This section identifies which of 11 crystals that contain aluminium has a shear modulus of 72 GPa, within 4 GPa. The shear modulus is calculated for one candidate at a time with PET-OMAD-S in UPET 0.3.1.

Earlier calculations give the formation energy of each candidate, as listed in the following table.

| candidate | structure | formation energy (eV/atom) |
|---|---|---|
| Ti3Al3C5 | P6_3/mmc | -0.515 |
| Al3Ga2Sb2As2P | Cm | -0.262 |
| MgAl2Se2S2 | I4_1md | -1.081 |
| Al2Ga2InSb5 | Cm | -0.105 |
| Sc6AlB2Sb | P4/mmm | -0.520 |
| Al2Ga2In4Sb3As5 | Pm | -0.165 |
| Al4GaInP6 | Cm | -0.473 |
| CaAl2 | I4/mmm | -0.117 |
| Al8SbAsP6 | R3m | -0.467 |
| Al3Rh2Ru | P-3m1 | -0.982 |
| Al2AgPd | Heusler | -0.456 |

For crystals that contain aluminium, previous results show a lower shear modulus in most cases where the formation energy is higher. This relation directs the search.

The initial calculation, for Al8SbAsP6, yields 36 GPa. As the result falls short of the target, the next candidate has a lower formation energy. This is Sc6AlB2Sb, at -0.520 eV/atom, which gives 67 GPa. The value lies below the target. The search therefore moves to Al3Rh2Ru, with a lower formation energy of -0.982 eV/atom, and obtains 112 GPa. The search ended without a match. The results so far and the rule that guided the search place the wanted crystal at a formation energy between -0.982 eV/atom and -0.520 eV/atom, but none of the untried candidates lies in that range. The closest result was that of Sc6AlB2Sb, at 67 GPa.